## A target volume per atom among crystals that contain germanium

Here's a search through 11 crystals that contain germanium for a volume per atom of 29.887 Å³ (tolerance 0.600 Å³). Each volume per atom is a SevenNet-0 calculation in SevenNet 0.13.0, done one candidate at a time.

Here are the candidates with their known mean atomic mass:

\begin{tabular}{lr}
\hline
candidate & mean atomic mass (u) \\
\hline
Ge2N2O (Cmc2\_1) & 38 \\
VNiSi2Ge2 (F222) & 52 \\
InGe (zinc blende) & 94 \\
TiSiGe (F222) & 50 \\
NiPt7Si6Ge2 (Pm) & 109 \\
Ge2SiN4 (R3m) & 33 \\
Co3NiSiGe (Pm) & 56 \\
TaSi2Ge2C (P3m1) & 66 \\
Ge7Sn (P3m1) & 78 \\
Mo2Si3Ge (Amm2) & 58 \\
Si3GeSnC3 (R3m) & 39 \\
\hline
\end{tabular}

Among crystals that contain germanium, the earlier data show mean atomic mass and volume per atom mostly rising together: a higher mean atomic mass usually means a larger volume per atom. The choice of candidates follows that.

1. I started with Ge2N2O, which gives 14.303 Å³.
2. That's below the target. Next is InGe, whose mean atomic mass is higher at 94 u, and it gives 30.265 Å³.

This one meets the target of 29.887 Å³, so the search ends here after two runs.